The question considered here is which of 11 crystals of space group P3m1 has a maximum atomic spin moment of 1.841 μB, within 0.100 μB. The maximum atomic spin moment is calculated for one candidate at a time with PBE in Quantum ESPRESSO 7.5.

The volume per atom of each candidate, known from earlier calculations, is listed in the table below.

| candidate | volume per atom (Å³) |
|---|---|
| Mg4MnS5 | 22.9 |
| BaSrMnSnO6 | 15.2 |
| BeNiO2 | 8.7 |
| TaCrN2 | 11.8 |
| CoNiRu2 | 12.6 |
| InCoAgPd3 | 16.1 |
| MnZn4S5 | 20.5 |
| CoSnN2 | 13.0 |
| Co7Ir3 | 12.3 |
| NiPt2Rh | 14.3 |
| CoCuAg | 13.7 |

The selection is guided by a trend found earlier for crystals of space group P3m1: those with a larger volume per atom tend to have a larger maximum atomic spin moment.

The first candidate is TaCrN2, for which the maximum atomic spin moment comes out as 1.353 μB.

Being too low, this result points to a crystal with a larger volume per atom. The choice falls on CoCuAg (13.7 Å³), which yields 1.804 μB.

This value agrees with the target of 1.841 μB within the tolerance, so this crystal is the one sought.